## Number of layers required for a given band gap of WSeS (P6_3mc)

For WSeS (P6_3mc), the number of layers is varied until the band gap equals 0.9 eV within 0.1 eV. Each run uses rev-vdW-DF2 in CP2K 2026.2. The crystal structures were relaxed beforehand with PBE+D3(BJ). Runs are possible only at the following settings: 1, 2, 3 and 4 layers.

Run 1 is made at 3 layers. Result: 0.3 eV. The value is too low. With a single run the direction is unknown, so a second run follows at 1 layer, giving 1.8 eV. With the target bracketed by 1 layer and 3 layers, the setting 2 layers is tried next and gives 1.0 eV. This meets the target of 0.9 eV within the tolerance, and the search is complete after three runs.